Out of 9 films that contain arsenic, the goal is one with an electron affinity of 3.878 eV, within 0.040 eV. Candidates are calculated one after another with PBEsol in SIESTA.

From earlier calculations we already know the band gap of each candidate:

| candidate | crystal structure | film | band gap (eV) |
|---|---|---|---|
| BaZn2As2(101) | I4/mmm | 7.8 Å | 0.707 |
| AlGa2AsP2(100) | I-4m2 | 5.9 Å | 0.198 |
| Al2GaAsP2(010) | Imm2 | 11.7 Å | 0.949 |
| BAs(110) | – | 14 Å, As at the surface | 0.343 |
| Al2GaSbAs2(11-20) | P3m1 | 8.3 Å | 0.852 |
| GaInSbAs(11-20) | R3m | 4.4 Å | 1.391 |
| In5As3N2(11-20) | R3m | 5.9 Å | 0.333 |
| AlAsN2O(010) | Cc | 5.8 Å | 1.734 |
| AlAs(11-20) | wurtzite | 10.0 Å | 1.551 |

A rule of thumb from earlier work on films that contain arsenic: where the band gap is larger, the electron affinity is mostly smaller. This guides the choice here.

For AlGa2AsP2(100), the first one tried, the electron affinity is 4.986 eV.

That is too high, so the next candidate should have a larger band gap: AlAs(11-20), with 1.551 eV. It gives 3.852 eV.

So this crystal is the one, found after two runs.